At which biaxial strain in the (001) plane the minimum direct gap of CdF2 (fluorite) comes to 5.57 eV, within 0.01 eV, is settled here by calculations with HSE06@PBE in GPAW. Before these calculations, all structures were relaxed with r2SCAN. Only the settings 0, +0.8, +1.6 and +2.4 % were available for the runs.

First, 0 % is tried, giving 5.61 eV. A value that is too high at an end of the range leaves just one direction to go. So the search moves to +0.8 %. This run gives 5.57 eV. Here the tolerance is met, and the search stops after two runs in total.